## Finding the biaxial strain in its plane that gives C (single layer) a chosen mean nearest-neighbour distance

The question here is at which biaxial strain in its plane the mean nearest-neighbour distance of C (single layer) comes to 1.453 Å, to within 0.003 Å. Calculations with PBEsol in GPAW 26.7.0 are used to find it. Calculations can be run only at the settings -2.4, -1.2, 0, +1.2 and +2.4 %.

We begin at -2.4 %, which gives 1.385 Å. The result is too low. Physics helps with the next choice here: stretching a crystal usually moves its atoms apart. Following this, we move to 0 %, which gives 1.419 Å.

By a linear estimate through the last two runs, the target lies near +2.4 %. The run at +2.4 %, the nearest available setting, gives 1.453 Å. This value is close enough to the target, so the search is finished.

To close, the runs are set out below in the sequence in which they were done.

\begin{tabular}{lr}
\hline
strain (\%) & mean nearest-neighbour distance (Å) \\
\hline
-2.4 & 1.385 \\
0 & 1.419 \\
2.4 & 1.453 \\
\hline
\end{tabular}